Calculations with BKS in LAMMPS 22 Jul 2025 are used to find the biaxial strain in the (11-20) plane at which the volume per atom of SiO2 (P6_3/mmc) comes to 16.454 Å³, to within 0.020 Å³. Calculations are available only at -3, -2, -1 and 0 %.

The search begins at 0 %, where the result is 16.929 Å³. The value obtained so far is too high. Since stretching a crystal usually gives it more volume, the next setting is −1 %, which gives 16.770 Å³. The last two results, joined by a straight line, point to about −3.0 %. The nearest available setting is used, at −3 %, and gives 16.461 Å³. The value is thus close enough to the target of 16.454 Å³, and the search concludes.

The following table gives all runs in the order in which they were made.

| strain (%) | volume per atom (Å³) |
|---|---|
| 0 | 16.929 |
| −1 | 16.770 |
| −3 | 16.461 |